Screening single layers for a specified in-plane Young's modulus

The question was which of 9 single layers has an in-plane Young's modulus of 12.89 N/m, within 2.00 N/m. The in-plane Young's modulus was calculated with PET-OMat-S in UPET, for one candidate at a time.

The mean nearest-neighbour distance of each candidate is known from earlier calculations and is listed below.

```
candidate  mean nearest-neighbour distance (Å)
AlS                                       2.33
GaInTe3                                   2.75
AlBAs2                                    2.07
GeSn2Te6                                  2.88
GaInCl6                                   2.43
CoBr2                                     2.60
Hf2SeS3                                   2.57
GeSnC2                                    1.92
SnPbI4                                    3.24
```

The candidates were chosen with the help of earlier results for single layers, in which a larger mean nearest-neighbour distance mostly goes together with a lower in-plane Young's modulus.

A value of 35.49 N/m was obtained for AlS, the first candidate. The result exceeded the target, and CoBr2, whose mean nearest-neighbour distance was 2.60 Å, was chosen for its larger mean nearest-neighbour distance. It gave 32.90 N/m. To bring the result down, GeSn2Te6 was taken next, as its mean nearest-neighbour distance of 2.88 Å is larger. It gave 16.97 N/m. Too high a result was obtained, and the next candidate, SnPbI4, was picked for its larger mean nearest-neighbour distance of 3.24 Å. Its result is 13.67 N/m. The tolerance is met, so this is the crystal that was being looked for.